Search over pressure for a target lattice parameter a of MgGeO3 (R32)

For MgGeO3 (R32), the pressure is sought at which the lattice parameter a equals 5.0441 Å to within 0.0040 Å. The runs were made in VASP 6.6.1 with PBE. For this question, results can be obtained at 0, 2, 4 and 8 GPa only.

A first run was made at 0 GPa, giving 5.0610 Å. The result so far is too high. Given that pressure usually shortens the lattice parameters, the appropriate next setting is 2 GPa, and the value obtained with it is 5.0418 Å.

This agrees with the target of 5.0441 Å within the tolerance. The search is therefore completed, after two runs. By interpolation between the runs, a value of exactly 5.0441 Å is expected at about 1.76 GPa.